**Finding the pressure that sets the mean nearest-neighbour distance of ReMoN2O2 (Pc)**

At what pressure does the mean nearest-neighbour distance of ReMoN2O2 (Pc) reach 2.014 Å, to within 0.001 Å? We answer this with calculations using PBE in VASP. It should be borne in mind that the computations are limited to 0, 2, 4 and 6 GPa.

We begin at 0 GPa and obtain 2.017 Å. As the current value is too high and pressure usually brings the atoms closer together, the search moves to 4 GPa. This gives 2.011 Å. A linear estimate from the last two runs puts the target at roughly 2.0 GPa. The nearest setting we can use is 2 GPa, and there the result is 2.014 Å. We are within the tolerance, so the search is complete.